Find the strain along [110] under uniaxial stress for which the density of ZnGa2O4 (spinel) is 6.11 g/cm³, to within 0.01 g/cm³. The density comes from r2SCAN calculations in the unnamed code. The available settings are -1.5, 0, +1.5 and +3 %. There are no runs at any other setting.

At 0 %, the result is 6.18 g/cm³. Current value: too high. The physics says that stretching a crystal usually lowers its density, so the next setting is +3 %, and it yields 6.11 g/cm³. That is close enough to 6.11 g/cm³, within the tolerance, so the search ends after two runs.